We search 12 crystals of four elements for a formation energy of -1.0828 eV/atom within 0.1000 eV/atom, running PBEsol in Quantum ESPRESSO 7.5 for one candidate after another. The mean atomic mass of each candidate is already known:

| candidate | mean atomic mass (u) |
|---|---|
| Ru2Os2GeSn3 (P1) | 126 |
| SrCaW2O6 (P4/mmm) | 59 |
| MgAlInO4 (R3m) | 33 |
| NiPtIr2Si4 (Amm2) | 94 |
| Ti2WCN2 (P3m1) | 53 |
| TiAl2Mo3C2 (P3m1) | 52 |
| SrTi2SnO6 (P4mm) | 40 |
| LaTiS2N (I2_12_12_1) | 53 |
| Ta2Nb2CN3 (Cmmm) | 75 |
| La2ScAlO6 (Cm) | 45 |
| Al4Ga4SbAs7 (Pm) | 65 |
| Ni2Pd2Si3Ge (Pm) | 61 |

Among crystals of four elements, a higher mean atomic mass has mostly gone with a higher formation energy in earlier results. The search uses this to pick candidates.

We start with SrTi2SnO6. Its formation energy comes out as -2.7933 eV/atom.

Too low. The next candidate, Ta2Nb2CN3, has a higher mean atomic mass of 75 u and gives -1.0654 eV/atom.

This crystal meets the target of -1.0828 eV/atom within tolerance, so the search stops.